## The density of crystals that contain oxygen and selection of a candidate with the target value

The aim was to find which of 11 crystals that contain oxygen has a density of 5.18 g/cm³ to within 0.20 g/cm³. Candidates were calculated one after another with MACE at the MACE-MPA-0 level.

The table below summarizes the mean atomic mass of the candidates, which was known prior to the search.

\begin{tabular}{lrr}
\hline
candidate & structure & mean atomic mass (u) \\
\hline
HgO & P3\_121 & 108.29 \\
Li2FeIrO4 & R-3m & 40.74 \\
GdAlO3 & R-3c & 46.45 \\
Ni2CuO3 & I4/mmm & 38.15 \\
LaIn2SbO6 & R32 & 58.63 \\
BaSrHfVO6 & F-43m & 55.04 \\
Ce2HfO6 & P-3m1 & 61.64 \\
TaNb2VO10 & Pm & 41.26 \\
Ti2SnO6 & C2 & 34.49 \\
GeSn3O8 & R-3 & 46.40 \\
ScBS2O & Cc & 27.18 \\
\hline
\end{tabular}

Candidates were selected with the help of earlier results for crystals that contain oxygen, which show that a higher mean atomic mass mostly coincides with a higher density.

The calculation for Ce2HfO6, chosen as the first candidate, yielded 8.08 g/cm³. Since the value exceeded the target, ScBS2O, with a lower mean atomic mass of 27.18 u, was calculated next, yielding 3.00 g/cm³. A straight line through the last two results put the target at a mean atomic mass of about 41.97 u. Of the candidates left, TaNb2VO10 came nearest, at 41.26 u, and gave 4.86 g/cm³. According to a linear estimate, the target corresponded to a mean atomic mass of about 43.68 u. The next candidate was GeSn3O8 (46.40 u), which gave 7.13 g/cm³. The search did not yield the wanted crystal. According to the rule followed and the results collected, its mean atomic mass should lie between 41.26 u and 46.40 u. No candidate that remains untried has a mean atomic mass in this interval. The closest result was obtained for TaNb2VO10, for which 4.86 g/cm³ was computed.